Candidates from crystals of two elements with a prescribed volume per atom

Which of 12 crystals of two elements has a volume per atom of 16.2 Å³ within 0.8 Å³? To answer this, candidates were calculated one after another using PBE as implemented in VASP 6.6.1. The candidates and their known mean atomic mass are as follows.

| candidate | mean atomic mass (u) |
|---|---|
| Mg3Te (P1) | 50 |
| Al4Cu (P6_3/mmc) | 34 |
| CdSe (Pmma) | 96 |
| TaN (zinc blende) | 97 |
| NaTe2 (C222_1) | 93 |
| TlO2 (cubic Laves) | 79 |
| YSe2 (fluorite) | 82 |
| CaC (P6_3/mmc) | 26 |
| Mg5Te2 (P-1) | 54 |
| Si3B (I4/mmm) | 24 |
| RbV2 (cubic Laves) | 62 |
| Bi2Te5 (P6/mmm) | 151 |

For crystals of two elements, earlier calculations indicate that the volume per atom is mostly larger where the mean atomic mass is higher. This relation informed the order in which candidates were examined. The calculation for RbV2, the first candidate, gives 27.5 Å³. This is too high, so a crystal with a lower mean atomic mass was chosen next: Si3B, with a mean atomic mass of 24 u. It gives 12.4 Å³. A linear estimate from the two most recent results places the target near a mean atomic mass of 34 u. The nearest remaining candidate is Al4Cu, with 34 u, which yields 15.7 Å³. Its value matches the target of 16.2 Å³ within the tolerance, so this is the crystal being looked for.